Sought: one of 8 selenium-doped crystals with a substitution energy of 3.63 eV, within 0.05 eV. Candidates are calculated one at a time with r2SCAN in VASP.

For each candidate, the change in volume per atom from earlier calculations is:

\begin{tabular}{lrrr}
\hline
candidate & crystal structure & defect & change in volume (\%) \\
\hline
Sc5AlN6 & P2/m & Se-doped, cell of 24 atoms & 6.54 \\
AlIn2Sb2As & P3m1 & Se-doped, cell of 24 atoms & -0.61 \\
MgCdS2 & P3m1 & Se-doped, cell of 36 atoms & 0.78 \\
Hg3S2Cl2 & I2\_13 & Se-doped, cell of 28 atoms & 0.59 \\
InAs & rock salt & Se-doped, cell of 32 atoms & 0.38 \\
KS & P-62m & Se-doped, cell of 36 atoms & 0.75 \\
AlB3Sb2P2 & Cmm2 & Se-doped, cell of 32 atoms & 2.22 \\
Zr2CS & P6\_3/mmc & Se-doped, cell of 32 atoms & 0.82 \\
\hline
\end{tabular}

Earlier results for selenium-doped crystals show that a larger change in volume per atom mostly goes with a higher substitution energy. This guides the choice of candidates.

First candidate: Se-doped Zr2CS. Its substitution energy comes out as 0.76 eV. The value falls short of the target, so the next candidate has a larger change in volume per atom. Se-doped Sc5AlN6, at 6.54 %, gives 3.66 eV. This meets the target within the tolerance, so the search ends here with this crystal.